I ask at which biaxial strain in the (001) plane the mean nearest-neighbour distance of ZrO2 (P2_1/c) reaches 2.1229 Å, within 0.0040 Å, and answer it with PBEsol calculations in VASP 6.6.1. The available settings are limited to -3, -1.5, 0, +1.5 and +3 %. No other settings can be run.

Beginning with 0 %, I get 2.0842 Å. So far the result is too low. It is known that stretching a crystal usually moves its atoms apart. This points me to +1.5 %, and that run gives 2.1061 Å.

On a straight line through the last two runs the target lies at about +2.7 %, so I go to +3 %, the nearest setting on offer. It gives 2.1233 Å. This is within the tolerance, so I stop here.

The following table collects the runs I have described, kept in the order I ran them.

```json
[
  {"strain (%)": 0, "mean nearest-neighbour distance (Å)": 2.0842},
  {"strain (%)": 1.5, "mean nearest-neighbour distance (Å)": 2.1061},
  {"strain (%)": 3, "mean nearest-neighbour distance (Å)": 2.1233}
]
```